Which of 9 films with (010) faces that contain phosphorus has an ionisation energy of 4.6 eV, within 0.1 eV? Candidates are calculated one by one with LAK in VASP 6.6.1. Geometries were taken from PBEsol relaxations done before these calculations.

Below, the band gap of each candidate, taken from earlier calculations.

| candidate | crystal structure | film | band gap (eV) |
|---|---|---|---|
| Al2GaP3(010) | – | 12 Å, P at the surface | 1.9 |
| AlIn2Sb2P(010) | Imm2 | 11.0 Å | 0.6 |
| Ga2InSb2P(010) | Imm2 | 8.6 Å | 0.5 |
| Ga3In2As3P2(010) | Imm2 | 8.1 Å | 1.3 |
| Al2GaInP4(010) | Cm | 5.9 Å | 0.9 |
| AlIn2P3(010) | Imm2 | 18.2 Å | 1.8 |
| AgPS3(010) | C2/m | 10.1 Å | 1.9 |
| BaPCl(010) | Cc | 4.7 Å | 1.7 |
| Al2GaSbP2(010) | – | 12 Å, Sb at the surface | 0.5 |

In earlier results on films with (010) faces that contain phosphorus, band gaps and ionisation energies mostly rise together: a larger band gap, a higher ionisation energy. That guides the choice. Al2GaP3(010) comes first, with an ionisation energy of 6.0 eV. Above target, so AlIn2Sb2P(010) is chosen for its smaller band gap of 0.6 eV. It yields 4.7 eV. At 4.7 eV, AlIn2Sb2P(010) is close enough to 4.6 eV. This took two runs in all.